A target density of 7.2 g/cm³, with a tolerance of 0.1 g/cm³, is set for CoB (Pnma). The required share of Co replaced by Mn is located by calculations with PBEsol in the unnamed code. Calculations can be carried out at 0, 25, 50, 75 and 100 % and at no other settings.

A value of 7.5 g/cm³ results from the initial run at 25 %.

The value exceeds the target. Since the direction is not known from a single run, a second run is made at 50 %, giving 7.2 g/cm³. The search is concluded after two runs. The setting 50 % gives 7.2 g/cm³, which meets the target of 7.2 g/cm³.